Single layers with a given in-plane Young's modulus

This entry searches 11 single layers for an in-plane Young's modulus of 159.58 N/m within 4.00 N/m. Each candidate is calculated in turn with RPBE in GPAW. Earlier calculations give the mean nearest-neighbour distance of each candidate, listed below.

```
candidate  mean nearest-neighbour distance (Å)
Al3P2N                                   1.983
ZrSe2                                    2.721
BSb                                      2.163
BP                                       1.867
BAs                                      1.969
HfTeS                                    2.690
SnTeS                                    2.772
SnSe2                                    2.762
BN                                       1.457
B3P2N                                    1.606
Ga3P2N                                   2.039
```

In earlier results for single layers, those whose mean nearest-neighbour distance is larger mostly have a lower in-plane Young's modulus. The selection follows this rule, restricted to single layers. BN comes first and gives 270.77 N/m. Above target, so a larger mean nearest-neighbour distance is needed. BSb, at 2.163 Å, gives 85.70 N/m. Drawing a straight line through the last two results gives a mean nearest-neighbour distance near 1.881 Å. BP, with 1.867 Å, is the closest left and gives 132.85 N/m. By linear estimate from the last two results, the target lies near a mean nearest-neighbour distance of 1.699 Å. The closest remaining candidate, B3P2N at 1.606 Å, gives 159.80 N/m. This crystal is the one that was looked for. No further candidates are checked.